This search looks for an electron affinity of 1.9 eV, within 0.1 eV, among 13 films with (11-20) faces, calculating one candidate at a time with r2SCAN+D3(BJ) in VASP. The crystal structures were relaxed beforehand with PBE.

From earlier calculations, the candidates have the following band gaps:

```
candidate         crystal structure                    film  band gap (eV)
Al2AsP(11-20)                  P3m1                   7.9 Å            2.1
Al3As2P(11-20)                 P3m1                   8.0 Å            1.5
MgO(11-20)                 P6_3/mmc                   8.8 Å            3.6
AlBSbAs(11-20)                  R3m                   3.9 Å            1.5
HgCdSe2(11-20)                    –  9 Å, Se at the surface            1.3
CdHgSeS(11-20)                    –   9 Å, S at the surface            1.4
AlGaInAs3(11-20)               P3m1                   8.3 Å            1.5
MgCd4Se5(11-20)                 R3m                   4.4 Å            2.5
Al2Ga3P5(11-20)                 R3m                   5.8 Å            0.8
AlInSbP(11-20)                 P3m1                   8.5 Å            1.1
AlIn2AsP2(11-20)               P3m1                   6.2 Å            0.9
Al2TeC(11-20)                   R3m                  11.0 Å            0.9
In2PN(11-20)                   P3m1                   7.8 Å            0.8
```

Within films with (11-20) faces, earlier results indicate that the electron affinity is mostly smaller where the band gap is larger. This guides which candidate comes next.

First calculated is Al2AsP(11-20): 3.8 eV. A larger band gap should lower the result, so MgO(11-20) (3.6 eV) follows and gives 1.9 eV. The target is met by MgO(11-20), at 1.9 eV, after two runs.